# Finding a crystal with a target volume per atom among crystals that contain thallium

Among 9 crystals that contain thallium, I look for a volume per atom of 14.07 Å³ within 0.40 Å³. Each candidate is calculated in turn with PBE+U in VASP.

Below, the candidates are listed with their mean atomic mass, which is already known.

```
candidate   structure  mean atomic mass (u)
GdTlO2           Pnma                  98.4
Hf2TlNiF11        P-1                  55.3
VTl2O3           Pnma                  84.6
Rb2EuTl7         Cmcm                 175.4
V2TlO5         Pmn2_1                  48.3
KVTl6O6          R-3m                 100.9
LiCrTlF6          P-3                  41.9
Tl2CoO4          Cmcm                  76.0
Tl2FeCoF7        Imma                  59.7
```

Among crystals that contain thallium, a higher mean atomic mass has mostly gone with a larger volume per atom in earlier results, and I rely on this to choose among the candidates.

A first calculation for Tl2CoO4 yields 14.70 Å³. Too high. A crystal with a lower mean atomic mass comes next, namely Tl2FeCoF7 at 59.7 u, which gives 16.16 Å³. Contrary to the rule of thumb, Tl2FeCoF7 lies further from the target, which shows that the mean atomic mass alone does not decide the outcome. Since the value is too high, the next candidate should have a lower mean atomic mass. I take LiCrTlF6 (41.9 u), which yields 13.79 Å³. This crystal matches the target of 14.07 Å³ within the tolerance, so it is the one I was looking for. The search took three runs.